Our goal is a minimum direct gap of 1.649 eV for W3Se2S4 (single layer), within 0.030 eV, and the setting we can change is the biaxial strain in its plane. We find it by running PBEsol calculations in CP2K 2026.2. Before we look for an answer, keep in mind that calculations can only be run at a fixed set of settings, namely 0, +1.5, +3 and +4.5 %.

We begin at +3 %. This first run gives 1.489 eV. We are too low so far. A single run does not show which way to go, so a second run at +4.5 % is needed. It gives 1.338 eV.

A straight line through the last two runs reaches the target at about +1.4 %. The nearest setting available is +1.5 %, and it gives 1.669 eV. This is within the tolerance, so we stop. In total the search needed three runs.